**The shear modulus of crystals that contain indium: a search for a given value**

To identify which of 11 crystals that contain indium reaches a shear modulus of 25 GPa within 2 GPa, the shear modulus is calculated candidate by candidate with MACE-MPA-0 as implemented in MACE 0.3.16.

Values of the formation energy are available from earlier calculations for all candidates and are collected in the table below.

```
candidate            formation energy (eV/atom)
Al2GaIn3Sb4As2 (C2)                        0.03
InTlP2 (R3m)                              -0.02
ScInB2O6 (R-3)                            -2.70
AlIn2As3 (I-4m2)                          -0.31
MgAlIn3CdO8 (R3m)                         -2.03
Al2In4Sb3P3 (P3m1)                        -0.18
AlIn2Sb3 (P3m1)                           -0.12
YScIn2O6 (R3)                             -2.68
InCu3S3 (R-3)                             -0.25
GaIn10Sn (C2)                              0.02
Sc2InCuO4 (P-6m2)                         -2.56
```

The choice of candidates was guided by earlier results for crystals that contain indium, according to which those with a higher formation energy mostly show a lower shear modulus.

For Al2In4Sb3P3, the first crystal calculated, the shear modulus comes out as 22 GPa. To raise the result, a crystal with a lower formation energy is selected: InCu3S3 (-0.25 eV/atom). Its calculation yields 24 GPa. The target of 25 GPa is reached within the tolerance, and the search was completed after two runs with this crystal.